Target: a band gap of 1.8 eV, within 0.1 eV. Candidates: 11 crystals of four elements. Each is calculated with PBE+D2 in Quantum ESPRESSO, one at a time. The geometries used here come from a prior PBE relaxation. We already have the mean atomic mass for every candidate, as follows.

| candidate | mean atomic mass (u) |
|---|---|
| YSc2InN4 (R3m) | 43.7 |
| Al2GaInN4 (P-42m) | 36.8 |
| Al3InAs3N (Pmm2) | 54.3 |
| NbCrCN (R3m) | 42.7 |
| Al2Ga3Sb2As3 (I-4m2) | 73.1 |
| AlGaIn2P4 (R3m) | 56.3 |
| AlGaIn2Se6 (R3) | 80.0 |
| VCo2Ni2Mo (C2) | 63.7 |
| Al2GaIn4P7 (R3m) | 57.1 |
| GaIn2AsP2 (Imm2) | 72.7 |
| Sr2ZrTiO6 (P4/mmm) | 41.0 |

The choice is guided by earlier results for crystals of four elements. In these, the band gap is mostly smaller where the mean atomic mass is higher.

A first calculation on NbCrCN gives 0.0 eV. The value is below the target, so we pick a lower mean atomic mass. Al2GaInN4 has 36.8 u and gives 1.8 eV. This is the crystal sought. The search ends after two runs.